For ZrSnSe4 (single layer), I look for the strain along the line at right angles to a shortest lattice vector under uniaxial stress at which the work function comes to 5.827 eV, within 0.004 eV, using PBE in VASP. I can run the calculations at -2.4, -1.2, 0, +1.2 and +2.4 % and at no other settings.

I start at +1.2 % and get 5.895 eV. The value lies above the target. To find the direction, I add a run at −1.2 %, which gives 5.857 eV. Drawing a straight line through the last two results, I expect the target near −3.1 %. I run the nearest available setting, −2.4 %, and get 5.829 eV. This lies within the tolerance, so I stop the search.